Here we have 11 crystals of space group P4/nmm. We want one whose phonon-limited resistivity at 300 K is 31 μΩ cm, give or take 1 μΩ cm. The runs use PBEsol in the unnamed plane-wave code, one candidate at a time. Below is the Drude plasma energy of each candidate, as found in earlier calculations.

```
candidate,Drude plasma energy (eV)
TiTaN,3.859
ZrCu,5.021
ZrS,6.326
BaMgGa,2.990
NiPtGe,3.471
RhRu,9.000
MgAlSi,6.978
ZrAu,4.553
ZrAg,4.591
PtRh,7.567
TiCuW,4.535
```

Among crystals of space group P4/nmm, a higher Drude plasma energy mostly goes with a lower phonon-limited resistivity at 300 K. Earlier results show this. It guides our choice.

We begin with MgAlSi and obtain 10 μΩ cm. The value is below the target. Next comes ZrCu, whose Drude plasma energy is lower at 5.021 eV. The result is 17 μΩ cm. This lies below the target. So we move to a lower Drude plasma energy. TiTaN has 3.859 eV and gives 31 μΩ cm. This crystal meets the target of 31 μΩ cm. The search ends after three runs.